# Matching a target density within crystals with the rock-salt structure

Among 10 crystals with the rock-salt structure, you look for a density of 5.71 g/cm³, with a tolerance of 0.20 g/cm³. The calculations run one by one in GPAW with PBEsol.

Here is the known mean atomic mass of each candidate.

```
candidate	mean atomic mass (u)
AuS	114.5
CeN	77.1
ScS	38.5
CrC	32.0
YP	59.9
LiH	4.0
AsTe	101.3
YS	60.5
RhTe	115.3
NbP	61.9
```

Past results for crystals with the rock-salt structure guide the search. In these crystals a higher mean atomic mass mostly means a higher density. You start with AuS, which gives 10.83 g/cm³. To bring the value down, you take YP, with a lower mean atomic mass (59.9 u), and obtain 4.53 g/cm³. The last two points suggest, on a straight line, a mean atomic mass of roughly 70.1 u. Among the remaining crystals CeN is closest, at 77.1 u. Its result is 8.23 g/cm³. A linear estimate from the last two results points to a mean atomic mass near 65.4 u. The closest remaining candidate is NbP (61.9 u), which yields 6.50 g/cm³. A straight line through the last two results puts the target at a mean atomic mass of about 55.0 u. Of the candidates left, YS comes nearest with 60.5 u, and it gives 4.95 g/cm³. After five runs, the search stops. The results and the search rule put the mean atomic mass of the wanted crystal between 60.5 u and 61.9 u. No untried candidate falls in this window, so the search returns no crystal. Of all results, YS comes closest, with 4.95 g/cm³.